Here's a search for the biaxial strain in the (001) plane at which NaReO4 (I4_1/a) has a band gap of 3.924 eV (tolerance 0.006 eV). All runs are r2SCAN+rVV10, done in VASP. Before these calculations, the structures had been relaxed with PBEsol, which is another method. The calculations can only be done at 0, +1.2, +2.4 and +3.6 %. Any answer has to come from that set.

Starting at 0 %, the result is 3.816 eV. Since the first run used an extreme setting and its value was too low, the search can only move one way from there. The next run, with +1.2 %, gave 3.867 eV. A straight line through the last two runs hits the target at about +2.5 %. The nearest setting available is +2.4 %, which gives 3.920 eV. That's within the tolerance, so the search is done.